Searching among crystals that contain molybdenum for a chosen elastic constant C11

Goal: find which of 11 crystals that contain molybdenum has an elastic constant C11 of 158.37 GPa, within 9.00 GPa. We calculate the elastic constant C11 one candidate at a time with SevenNet-l3i5 in SevenNet. Earlier calculations give the volume per atom for each candidate, listed in the table below.

<table>
<tr><th>candidate</th><th>structure</th><th>volume per atom (Å³)</th></tr>
<tr><td>MoSiGe</td><td>I4mm</td><td>14.6</td></tr>
<tr><td>TiAl2Mo3C2</td><td>P3m1</td><td>13.6</td></tr>
<tr><td>Ti3Al2Mo3C4</td><td>P-3m1</td><td>12.8</td></tr>
<tr><td>Fe5Mo3</td><td>Im-3m</td><td>12.6</td></tr>
<tr><td>ZrMoN2</td><td>P-6m2</td><td>11.3</td></tr>
<tr><td>TiAl5CoMo</td><td>P4/mmm</td><td>14.8</td></tr>
<tr><td>Zr3Mo3Si2C4</td><td>P-3m1</td><td>13.5</td></tr>
<tr><td>NbMoN2</td><td>P3m1</td><td>10.7</td></tr>
<tr><td>ZrMoSe8</td><td>P422</td><td>23.9</td></tr>
<tr><td>NbMoN</td><td>P3m1</td><td>13.0</td></tr>
<tr><td>Ta3Mo3Si2C4</td><td>P-3m1</td><td>12.7</td></tr>
</table>

Among crystals that contain molybdenum, a larger volume per atom mostly goes with a lower elastic constant C11, according to earlier results. The search uses this to pick candidates.

1. Starting candidate NbMoN. Result: 275.01 GPa.
2. That is too high, so we move to a crystal with a larger volume per atom: TiAl5CoMo, at 14.8 Å³. It gives 161.03 GPa.

This crystal fits 158.37 GPa, so the search closes after two runs.